**AlGa3Sb4 (Amm2): mean nearest-neighbour distance as controlled by share of Ga replaced by In**

The aim is to find the share of Ga replaced by In at which AlGa3Sb4 (Amm2) has a mean nearest-neighbour distance of 2.7249 Å (tolerance 0.0050 Å). Calculations were run with LDA in VASP 6.6.1. The available settings are limited to 0, 33.3, 50, 83.3 and 100 %.

The search begins at 33.3 %, which yields 2.6570 Å.

Being too low, the first result leaves the direction open. A second run at 83.3 % returns 2.6964 Å.

The change was in the right sense but insufficient, so 100 % is tried, with a result of 2.7254 Å.

As this is close enough to the target of 2.7249 Å, no further runs were needed.